At which thickness of a film with (010) faces does the net spin moment per atom of FeCo (Cmmm) come to 2.171 μB, within 0.004 μB? This is determined here with PBEsol calculations carried out in VASP. It should be kept in mind that the runs are restricted to the settings 4, 8, 12 and 16 Å.

The search begins at 12 Å, where the result is 2.187 μB. This is too high, and a single run does not show which way the setting should move, so a second run is made at 16 Å. It gives 2.170 μB. This is close enough to the target to end the search, which took two runs in total.